Goal: which of 13 crystals that contain hafnium has a band gap of 2.4 eV, within 0.2 eV? Band gap calculated one candidate at a time, with LDA in the unnamed code. Table of candidates with their known mean atomic mass:

```
candidate         structure  mean atomic mass (u)
HfSeS                  P3m1                 96.51
SrHfO3                 Imma                 62.82
Hf2N2O                   Cc                 80.20
HfO2                   Pnma                 70.16
Hf2N2O               P2_1/m                 80.20
SrHfO3                 Cmcm                 62.82
HfN               rock salt                 96.25
HfOs              CsCl type                184.36
HfO2              cotunnite                 70.16
HfSi              CsCl type                103.29
SrHfO3                 P4mm                 62.82
SrHfO3     cubic perovskite                 62.82
HfGe              CsCl type                125.56
```

We pick using a trend seen before in crystals that contain hafnium. Those with a higher mean atomic mass mostly have a smaller band gap. The trend is not assumed beyond crystals that contain hafnium.

Started with HfO2 (Pnma). Got 3.2 eV. Over target, so higher mean atomic mass next. Candidate Hf2N2O (Cc), mean atomic mass 80.20 u. Result: 2.3 eV. The crystal we looked for is found. The search ends.